**Ionisation energy as a selection criterion within films with (11-20) faces**

This section describes a search among 9 films with (11-20) faces for an ionisation energy of 6.1 eV, within a tolerance of 0.1 eV. Each candidate was calculated in turn with HSEsol as implemented in VASP 6.6.1. All structures were taken from an earlier relaxation with PBE. Below, the candidates are listed together with their band gap from earlier calculations.

```
candidate         crystal structure                    film  band gap (eV)
ZnSnAs2(11-20)                 P3m1                   4.2 Å           1.93
LaInCu2O4(11-20)                  –  8 Å, In at the surface           2.71
AlGaSbAs(11-20)                P3m1                   4.2 Å           2.27
BN(11-20)                  wurtzite                  12.8 Å           5.38
Al2CS(11-20)                    R3m                   6.9 Å           1.88
Cd2TeSe(11-20)                 P3m1                   9.1 Å           2.20
YScO3(11-20)                   P3m1                   7.1 Å           4.19
SnPbTeS(11-20)                  R3m                   8.8 Å           1.41
NaYbS2(11-20)                  R-3m                   7.8 Å           3.54
```

The choice is guided by earlier results for films with (11-20) faces: those with a larger band gap mostly also have a higher ionisation energy.

The search begins with ZnSnAs2(11-20). Its ionisation energy is 5.8 eV. Since the result is too low, we moved to a larger band gap and calculated AlGaSbAs(11-20) (2.27 eV), obtaining 5.8 eV. Too low a value calls for a larger band gap. The next candidate is LaInCu2O4(11-20), at 2.71 eV, and it gives 6.1 eV. The search is complete: this is the crystal being looked for.